**Solution sheet: share of Se replaced by S and the formation energy of PbSe2 (I4/mcm)**

For PbSe2 (I4/mcm), the formation energy should be -0.3774 eV/atom, within 0.0020 eV/atom. Which share of Se replaced by S gives this? BEEF-vdW calculations in VASP are used to find out. The choice of setting is limited to 0, 25, 50, 75 and 100 %.

Start at 50 %. The result is -0.3625 eV/atom.

The value is above the target. The direction is not yet known. A second run at 0 % gives -0.3543 eV/atom.

Wrong direction. The next run is at 75 %, on the other side. It gives -0.3782 eV/atom.

The value lies within the tolerance, so we stop.

To hit -0.3774 eV/atom exactly, interpolation suggests a setting of about 73.7 %.